We seek, among 8 crystals that contain antimony, a crystal with an effective hole mass of 0.7 mₑ. A deviation of 0.1 mₑ is accepted. Each candidate is calculated separately with RPBE, using GPAW. Each structure had first been relaxed with a different method, PBE.

For each candidate, the band gap has already been calculated. We collect these values here.

<table>
<tr><th>candidate</th><th>structure</th><th>band gap (eV)</th></tr>
<tr><td>Tl3BiSbCl9</td><td>P3m1</td><td>2.6</td></tr>
<tr><td>BiSbSe3</td><td>Cc</td><td>0.7</td></tr>
<tr><td>Rb3Au3Sb2</td><td>R-3m</td><td>1.3</td></tr>
<tr><td>K3BiSbCl9</td><td>P3m1</td><td>2.7</td></tr>
<tr><td>GaSbSe3</td><td>Cc</td><td>1.2</td></tr>
<tr><td>Rb3BiSbCl9</td><td>P3m1</td><td>2.8</td></tr>
<tr><td>Na3BiSbCl9</td><td>P3m1</td><td>2.6</td></tr>
<tr><td>Al4GaSb5</td><td>I-4</td><td>1.0</td></tr>
</table>

Earlier results for crystals that contain antimony show a pattern. Those with a larger band gap mostly have a larger effective hole mass. This guides the choice of candidates.

1. The search starts with GaSbSe3, which gives 1.2 mₑ.
2. The value is too high. A smaller band gap is called for, so BiSbSe3 comes next (0.7 eV). The result is 0.7 mₑ.

With 0.7 mₑ for BiSbSe3, the target is met. The search is finished after two runs.